## Reaching a target density of states near the Fermi level in Ba3Hf3Al2 (P-4m2) by varying the pressure

At which pressure does the density of states near the Fermi level of Ba3Hf3Al2 (P-4m2) come to 1.190 states/eV per atom, within 0.004 states/eV per atom? This is determined here by calculations with WC, carried out in PySCF. The geometries of the crystals come from an earlier relaxation with PBEsol. Runs can be performed at 0, 1.5, 3 and 6 GPa, and at no settings in between.

The search begins at 0 GPa, with a result of 1.228 states/eV per atom. The opening run sat at one end of the available settings, and the value it produced was too high. The remaining candidates all lie on one side, so 1.5 GPa comes next. Its result is 1.212 states/eV per atom.

A straight line through the last two runs reaches the target at about 3.6 GPa. The nearest available setting is 3 GPa, which gives 1.193 states/eV per atom. That value is close enough to the target of 1.190 states/eV per atom, and no further runs are needed.